Among 11 crystals that contain tellurium, a crystal with a maximum zone-centre phonon frequency without LO shift of 394 cm⁻¹, within 20 cm⁻¹, is sought. Candidates are calculated one after the other with MACE-MPA-0 in MACE 0.3.16. For all candidates, the mean atomic mass is known in advance. The values are given in the following table.

```
candidate	structure	mean atomic mass (u)
MgZnAl4Te8	F-43m	87.03
Sb4Te5Se	Cm	120.40
Ca3Zr2Te3S4	I4mm	67.81
CdHg4TeS4	R3m	117.06
GaIn3Te2Se2	F222	103.42
GaAgTeSe	Fmmm	96.04
Ge2Te6C	C222	102.54
GaAuTe2	C2/m	130.47
LaGdTeO2	P3m1	91.15
CuSbTe2O8	Pm	47.37
W2TeO9	Cmmm	53.27
```

In choosing candidates, use is made of earlier results for crystals that contain tellurium, in which a lower maximum zone-centre phonon frequency without LO shift was mostly found where the mean atomic mass was higher.

A first calculation was made for GaAuTe2, giving 116 cm⁻¹. To bring the result up, a candidate with a lower mean atomic mass is needed. The next calculation is for Ge2Te6C, with a mean atomic mass of 102.54 u, and gives 400 cm⁻¹. The result matches the target, 394 cm⁻¹, and this crystal is accepted. The search is completed after two runs.